Calculations with VASP, using PBEsol, are employed to determine the biaxial strain in the (001) plane at which the maximum zone-centre phonon frequency without LO shift of Al2CoAg (P4/mmm) equals 344.7 cm⁻¹ to within 1.0 cm⁻¹. Calculations are, however, available only at -3.6, -2.4, -1.2 and 0 %, so the answer must be drawn from these settings alone.

The calculation at −2.4 % returns 338.3 cm⁻¹. The value falls short of the target. Since one run alone does not reveal the direction of change, a further calculation is performed at 0 %, yielding 354.0 cm⁻¹. On a linear estimate, the target should be met at approximately −1.4 %. The closest setting on offer is −1.2 %, and there the result is 345.0 cm⁻¹. This agrees with the target of 344.7 cm⁻¹ to within the tolerance, and the search ends after three runs.